Calculations with PBEsol+D3 in SIESTA are made one candidate at a time to find which of 8 crystals of space group P3m1 has an effective hole mass of 0.5 mₑ, within 0.1 mₑ. Structural relaxation preceded these calculations and was carried out with PBEsol. Earlier calculations give the following values of minimum direct gap for the candidates.

| candidate | minimum direct gap (eV) |
|---|---|
| MgCdHgTe3 | 0.6 |
| Ge5PbC6 | 1.3 |
| AlGa2As2P | 1.2 |
| MgCdHgSe3 | 0.4 |
| Zn6Cd2SeS7 | 1.4 |
| Sn5PbC6 | 0.6 |
| GaAlN2 | 2.9 |
| MgZn2Cd3Te6 | 1.0 |

In earlier results for crystals of space group P3m1, the effective hole mass is mostly larger when the minimum direct gap is larger. This relation is used to select the next candidate.

The calculation for MgZn2Cd3Te6, chosen first, gives an effective hole mass of 0.3 mₑ.

With the result too low, the search turns to a larger minimum direct gap. Zn6Cd2SeS7, with 1.4 eV, gives 0.5 mₑ.

This matches the target within the tolerance, so this crystal is the one sought.